## Selection from crystals of space group P-4m2 that contain germanium by density

The search covers 11 crystals of space group P-4m2 that contain germanium, with a target density of 10.874 g/cm³ and a tolerance of 0.200 g/cm³. The density of one candidate at a time is calculated with SevenNet-l3i5 in SevenNet 0.13.0.

For every candidate, the mean atomic mass is known in advance, as listed here.

| candidate | mean atomic mass (u) |
|---|---|
| Zn2Co2Ru2SiGe | 68.9 |
| V2CoNiGe2 | 60.8 |
| ZrGeO4 | 38.0 |
| Ca2MgGe2Pb | 76.2 |
| GeSn2C | 80.5 |
| ZrNbGe2O8 | 38.1 |
| GeSnC14 | 22.5 |
| SiGe3 | 61.5 |
| NiPt2IrGe2 | 131.1 |
| Co2NiIrGe2 | 85.7 |
| V2Co2SiGe | 53.4 |

In earlier results for crystals of space group P-4m2 that contain germanium, the density is mostly higher when the mean atomic mass is higher. This relation is used to select the next candidate. Candidate 1 is ZrGeO4, and the result is 5.652 g/cm³. With the result too low, the search turns to a higher mean atomic mass. GeSn2C, with 80.5 u, gives 5.988 g/cm³. The value lies below the target, so NiPt2IrGe2, whose mean atomic mass is higher at 131.1 u, is calculated next. It gives 14.591 g/cm³. This is above the target, so the next candidate has a lower mean atomic mass: Co2NiIrGe2, with a mean atomic mass of 85.7 u. It gives 10.768 g/cm³. The result agrees with the target of 10.874 g/cm³ within the tolerance. The search ends with this crystal.